This brief looks among 12 crystals that contain oxygen for one with a Young's modulus of 42.63 GPa, with a tolerance of 4.00 GPa. Runs use rVV10 in the unnamed code, one candidate at a time. Earlier calculations supply the following formation energies for the candidates.

```
candidate  structure  formation energy (eV/atom)
NiIClO8           R3                     -0.1617
NiCuH4O4         P-1                     -0.8861
SnO           Pmn2_1                     -1.3655
CrW2MoO12         Cm                     -2.0669
NbBr3O          C2/m                     -1.6733
ZnGe2SnO5       P3m1                     -1.2628
Au2C2SN2O         Pm                      0.0503
SnO           P4/nmm                     -1.4408
BiSbAs2O8         Pm                     -1.3726
CO2         P4_2/mnm                     -1.4400
H3Se2C4NO        P-1                     -0.0992
Sr2TiSnO6     P4/mmm                     -2.8582
```

For crystals that contain oxygen, earlier results show formation energy and Young's modulus mostly moving in opposite directions: a higher formation energy usually means a lower Young's modulus. I pick candidates accordingly. First, Au2C2SN2O: 13.88 GPa. Since the value falls short, I move to a lower formation energy and choose NiIClO8 (-0.1617 eV/atom). The result is 42.47 GPa. The result is close enough to 42.63 GPa. I take this crystal as the answer.